The minimum direct gap of ScAlN2 (P-4m2) is to reach 2.906 eV, within 0.008 eV, by a suitable choice of biaxial strain in the (001) plane. Calculations with PBE in VASP 6.6.1 find it. Only the settings -1, 0, +1 and +2 % can be used for runs.

Run 1, at −1 %, gives 2.965 eV.

An end setting was used first and its value is too high. Only one side is left to search, and +1 % comes next, with 2.886 eV.

The results at −1 % and +1 % bracket the target. The next run is at 0 %, in between, and gives 2.925 eV.

The search ends without a match: 0 % and +1 % are neighbouring settings whose results bracket 2.906 eV, yet both miss the tolerance. Closest is 0 % (2.925 eV). Linear interpolation places 2.906 eV at about +0.5 %.